Using PBEsol in Quantum ESPRESSO 7.5, we calculated the formation energy of one candidate at a time, looking among 14 crystals that contain selenium for a value of −1.0766 eV/atom within 0.0400 eV/atom. We already had the mean atomic mass for all candidates, as shown in the table.

| candidate | mean atomic mass (u) |
|---|---|
| NbVWSe8 (Cm) | 87 |
| ZnHg6Te6Se (R3m) | 151 |
| Cd2SeSO6 (Pm) | 43 |
| Cd4Se3S (P3m1) | 90 |
| Ge4PbSe5 (I4/mmm) | 89 |
| Mg5ZnSe6 (Cmmm) | 55 |
| TiMoSeS (P3m1) | 64 |
| Rh3IrSb4Se4 (R3) | 109 |
| Be2Cd4Te5Se (Pmm2) | 99 |
| TiSnSe4 (P222_1) | 80 |
| Ca6SeSO4 (P-3m1) | 35 |
| Cd2Hg5Se7 (R3m) | 127 |
| NbCr2AlSe6 (R3) | 70 |
| Zn4TeSe2S (Pm) | 72 |

The choice was guided by earlier results for crystals that contain selenium: among them, a higher mean atomic mass mostly came with a higher formation energy.

For the first candidate, TiMoSeS, the calculation gave −0.8424 eV/atom. Being too high, the result led to the choice of Mg5ZnSe6, a crystal with a lower mean atomic mass of 55 u, which yielded −1.1096 eV/atom. This crystal fell within the tolerance, so the search was complete after two runs.